This section describes a search among 13 crystals of space group P6_3/mmc that contain carbon for an elastic constant C11 of 404.69 GPa (tolerance 10.00 GPa). Candidates were calculated sequentially with MACE-MPA-0 in MACE 0.3.16. Each candidate's mean nearest-neighbour distance is already known from earlier calculations, and the values are tabulated as follows.

| candidate | mean nearest-neighbour distance (Å) |
|---|---|
| Nb4Al3C6 | 2.11 |
| V4ZnC3 | 2.12 |
| Hf2RuC | 2.40 |
| Ta4Al3C6 | 2.09 |
| Nb2RuC | 2.34 |
| Ti2RuC | 2.25 |
| LaC6 | 1.63 |
| Zr2RuC | 2.43 |
| Ti2Al3C4 | 2.04 |
| Ti3AlC2 | 2.23 |
| Li2GeC | 2.31 |
| Ta3RuC2 | 2.28 |
| Zr4AlC3 | 2.39 |

Among crystals of space group P6_3/mmc that contain carbon, a larger mean nearest-neighbour distance has in earlier results mostly gone with a lower elastic constant C11. The selection of candidates was guided accordingly.

1. The calculation for Ta4Al3C6, the first candidate, gives 511.44 GPa.
2. This is too high, so a crystal with a larger mean nearest-neighbour distance was chosen next: Ti2RuC, with a mean nearest-neighbour distance of 2.25 Å. It gives 313.42 GPa.
3. A linear estimate from the two most recent results places the target near a mean nearest-neighbour distance of 2.18 Å. The nearest remaining candidate is Ti3AlC2, with 2.23 Å, which yields 343.67 GPa.
4. As the result falls short of the target, we turned to V4ZnC3, whose mean nearest-neighbour distance is smaller (2.12 Å). The calculated value is 389.10 GPa.
5. The last two results, connected by a straight line, point to a mean nearest-neighbour distance of around 2.08 Å. Of those remaining, Nb4Al3C6 lies nearest at 2.11 Å and yields 454.56 GPa.

The search ended without success. Judging from the values already computed and from the rule by which candidates were chosen, a suitable crystal would have its mean nearest-neighbour distance in the range 2.11 Å to 2.12 Å. No remaining candidate meets this condition. Of those calculated, V4ZnC3 came closest, at 389.10 GPa.